We search 8 crystals of four elements for a minimum direct gap of 3.943 eV, within 0.100 eV, and calculate the minimum direct gap for one candidate at a time with LDA in SIESTA 5.4.2.

Each candidate's formation energy is known from earlier calculations. The values are as follows.

| candidate | formation energy (eV/atom) |
|---|---|
| SrTiGaIr (F-43m) | -0.2191 |
| Al3AgAs2Se2 (P-4m2) | -0.5120 |
| ZnCdGeO4 (Imma) | -1.6626 |
| Sr2HfSnO6 (P4/m) | -3.2659 |
| BaZnSO (Cmcm) | -2.1400 |
| Al2CuAsS2 (I-4m2) | -0.7948 |
| AlGa2Sb2As (P3m1) | -0.2147 |
| Sr2ZrSnO6 (C2/m) | -3.2412 |

Among crystals of four elements, a higher formation energy mostly goes with a smaller minimum direct gap, according to earlier results. This guides which candidate I pick next.

Our first calculation treats Al2CuAsS2 and gives a minimum direct gap of 1.007 eV. The value falls short of the target. We therefore try Sr2HfSnO6, which has a lower formation energy of -3.2659 eV/atom, and obtain 3.885 eV. That is close enough to 3.943 eV, and the search ends with this crystal.